**Screening of crystals of two elements for a target density**

Among 13 crystals of two elements, a crystal with a density of 8.30 g/cm³, within 0.50 g/cm³, was sought. The density was calculated for one candidate at a time with PET-OMAD-S in UPET. The following table lists the known mean atomic mass of each candidate.

| candidate | mean atomic mass (u) |
|---|---|
| Li9Ge4 (P6_3/mmc) | 27.2 |
| Si3Ge5 (Pm) | 55.9 |
| PtGe (I-4m2) | 133.9 |
| Ta3V (P2/m) | 148.4 |
| PtIr3 (Cu3Au type) | 192.9 |
| CaCl2 (Pbcn) | 37.0 |
| CrSi2 (P6_422) | 36.1 |
| LiMg (P-6m2) | 15.6 |
| CuSi4 (Ccce) | 35.2 |
| Mn3Ir (P6_3/mmc) | 89.3 |
| SrAl2 (cubic Laves) | 47.2 |
| NbAs (I4_1md) | 83.9 |
| MgZn (Pmma) | 44.8 |

For crystals of two elements, earlier results indicate that the density tends to be higher when the mean atomic mass is higher. This was used to select the next candidate.

The search starts with LiMg, which gives 1.21 g/cm³.

The result is too low. The next candidate, Mn3Ir, has a higher mean atomic mass (89.3 u) and gives 13.18 g/cm³.

A straight line through the last two results puts the target at a mean atomic mass of about 59.3 u. Of the remaining candidates, Si3Ge5 (55.9 u) comes nearest and gives 4.30 g/cm³.

The linear estimate from the last two results is a mean atomic mass of about 70.9 u. The closest remaining candidate is NbAs, with 83.9 u, and it yields 8.10 g/cm³.

The result matches the target of 8.30 g/cm³ within the tolerance, so this is the crystal sought.